### Finding the pressure that gives TiSnPb2O6 (P4mm) the wanted minimum direct gap

Using PBEsol in GPAW 26.7.0, I searched for the pressure at which the minimum direct gap of TiSnPb2O6 (P4mm) equals 1.89 eV, within a tolerance of 0.01 eV. The calculations can only be carried out at 0, 3, 6 and 12 GPa, so the answer is limited to these settings.

The starting point was 0 GPa, where the result was 2.03 eV. With the extreme setting of the first run giving too high a result, every remaining candidate lay on a single side of it. Of these, 3 GPa was tried next, and the calculation returned 1.95 eV. A linear estimate from the last two runs places the target at about 5.3 GPa. I ran the nearest available setting, 6 GPa, and obtained 1.89 eV. With this result the target is met within the tolerance, after three runs.